Which of 11 crystals of four elements has a band gap of 1.82 eV, within 0.20 eV? The band gap is calculated with HSE06 in VASP 6.6.1, one candidate at a time. Before these calculations, each structure was relaxed with PBEsol.

Already known for all candidates is the mean atomic mass:

| candidate | mean atomic mass (u) |
|---|---|
| La2YScO6 (Amm2) | 50.77 |
| Na2AlGaO4 (P-3m1) | 25.84 |
| Zn2CdHgTe4 (Cm) | 119.27 |
| ScAlBi2O6 (P-6m2) | 58.59 |
| In3Ag3Te5Se (Cm) | 115.42 |
| Ca2ZrSnO6 (Fm-3m) | 38.61 |
| CuAg2AsSe4 (Aem2) | 83.76 |
| MgCd2Hg3Se6 (P3m1) | 110.39 |
| MgCd2SeS2 (I-4m2) | 65.37 |
| La2AlRuO6 (P4/mmm) | 50.19 |
| TiPbSO2 (P4/mmm) | 63.83 |

In earlier results for crystals of four elements, the band gap is mostly smaller where the mean atomic mass is higher. Candidates are chosen accordingly.

1. For In3Ag3Te5Se, the first candidate, the band gap is 0.00 eV.
2. The result is too low, so CuAg2AsSe4 follows, with a lower mean atomic mass of 83.76 u. It yields 0.00 eV.
3. Since the value is too low, the search moves to a lower mean atomic mass: La2YScO6 (50.77 u), giving 4.81 eV.
4. By a straight line through the last two results, the target lies at a mean atomic mass of about 71.28 u. MgCd2SeS2 (65.37 u) is nearest and yields 2.44 eV.

Mean atomic mass of the wanted crystal, as inferred from the results and the search rule: between 65.37 u and 83.76 u. No untried candidate lies in this range, so the search stops here. The closest value, 2.44 eV, belongs to MgCd2SeS2.